# Finding a crystal with a wanted band gap among crystals of space group Cm that contain selenium

The question here is which of 9 crystals of space group Cm that contain selenium has a band gap of 0.230 eV, within 0.030 eV. The band gap is calculated one candidate at a time with PW91 in GPAW 26.7.0. The crystal structures used here had been relaxed beforehand with a different method, r2SCAN.

The following table gives the mean atomic mass of all candidates, which is known beforehand.

| candidate | mean atomic mass (u) |
|---|---|
| GeSnTeSe | 99.5 |
| Zn4Cd2Te2SeS3 | 76.4 |
| BiSbTe2Se | 133.0 |
| GeSnSe2 | 87.3 |
| Cd4TeSeS2 | 90.0 |
| Hg4TeSeS2 | 134.1 |
| Zn4Cd2Se3S3 | 68.3 |
| Ge2Sn2Te3Se | 105.6 |
| Zn4TeSeS2 | 66.5 |

Among crystals of space group Cm that contain selenium, the band gap has mostly been found to decrease as the mean atomic mass becomes higher in earlier results, so this helped decide which candidate to try next.

1. For the first candidate, Cd4TeSeS2, the calculated band gap is 0.397 eV.
2. The value is too high. The next choice is therefore GeSnTeSe, which has a higher mean atomic mass of 99.5 u, and its result is 0.221 eV.

This matches the target of 0.230 eV within the tolerance, so the search among the crystals ends here.